Mean nearest-neighbour distance across a set of crystals of space group P3m1

Among 14 crystals of space group P3m1, a crystal with a mean nearest-neighbour distance within 0.03 Å of 2.26 Å is sought. Each candidate is calculated in turn with MACE-MPA-0, using MACE.

The following table lists the mean atomic mass of each candidate, which is already available.

| candidate | mean atomic mass (u) |
|---|---|
| Al3PN2 | 23.3 |
| MgZn3S4 | 43.6 |
| CaZnCdS3 | 52.3 |
| Ge5Sn | 80.3 |
| ZnCuO2 | 40.2 |
| Au7SiGe | 164.4 |
| ZrNb2VN4 | 48.0 |
| Hg5PbSe6 | 140.3 |
| HfTi2CN2 | 52.4 |
| NbRuN2 | 55.5 |
| Ti3Nb3C2N4 | 41.9 |
| Ti3VAl2C2 | 34.1 |
| Al3SbAs2 | 58.8 |
| Zn2Cd3GeO6 | 53.1 |

Earlier results for crystals of space group P3m1 show that those with a higher mean atomic mass mostly have a larger mean nearest-neighbour distance. This trend guides the choice of candidates.

We start with Au7SiGe, which gives 2.70 Å. This lies above the target. With its lower mean atomic mass of 80.3 u, Ge5Sn is calculated next and gives 2.50 Å. This is too high, so a crystal with a lower mean atomic mass is next: MgZn3S4, with a mean atomic mass of 43.6 u. It gives 2.37 Å. Being above the target, this calls for a lower mean atomic mass. Ti3VAl2C2, at 34.1 u, gives 2.26 Å. This crystal meets the target of 2.26 Å within the tolerance, and the search stops.